We calculate the band gap of Ge3Sn (P-3m1) with r2SCAN in the unnamed plane-wave code at several values of the thickness of a hydrogen-capped film with (10-10) faces, and stop when it reaches 0.87 eV within 0.05 eV. We restrict the search to 3.6, 7.2, 10.8 and 14.4 Å, since the setup allows runs at these settings only.

We start at 10.8 Å and get 0.52 eV. Since the value is too low and one point gives no direction, we make a second run at 14.4 Å. It yields 0.37 eV. That step moves away from the target. We therefore try 3.6 Å, on the other side, and get 1.38 eV. The target lies between the results at 3.6 Å and 10.8 Å, so we run 7.2 Å next, which lies between them. It gives 0.84 eV. This lies within the tolerance, and the search closes after four runs.